Which of 11 crystals that contain selenium has a minimum direct gap of 0.671 eV, within 0.040 eV? The minimum direct gap is calculated for one candidate at a time with PBE+D2 in Quantum ESPRESSO 7.5. The calculations start from structures that had been relaxed with PBE+D3(BJ).

For all candidates, the mean atomic mass is known in advance, as given in the following table.

```
candidate    structure  mean atomic mass (u)
Al4Se3S           P3m1                  47.1
In8Te3Se3S2       P3m1                 100.1
ScSbTeSe2          R3m                  90.5
Mo4Se3S5            Cm                  65.1
In2SeS          P2_1/m                  85.2
GaInSe2            R3m                  85.6
In2SeS          P6_3mc                  85.2
Sn2Se3S             Pm                  84.4
Ga4Se3S           P3m1                  68.5
ZnCd3Se4         I-42m                  89.8
MgIn2Se4         I-42d                  81.4
```

In crystals that contain selenium, as earlier results show, those with a higher mean atomic mass mostly have a smaller minimum direct gap. The search is directed accordingly.

We start with In2SeS (P2_1/m), which gives 1.203 eV. The value exceeds the target, so we turn to a higher mean atomic mass and calculate In8Te3Se3S2 (100.1 u), which yields 0.170 eV. The last two results define a straight line that reaches the target at a mean atomic mass of about 92.9 u. The nearest candidate still available is ScSbTeSe2, with 90.5 u, and its result is 0.616 eV. A straight line through the last two results puts the target at a mean atomic mass of about 89.3 u. Of the crystals left, ZnCd3Se4 comes nearest, with 89.8 u, and gives 0.672 eV. This crystal is therefore the one that was sought, and the search ends after four runs.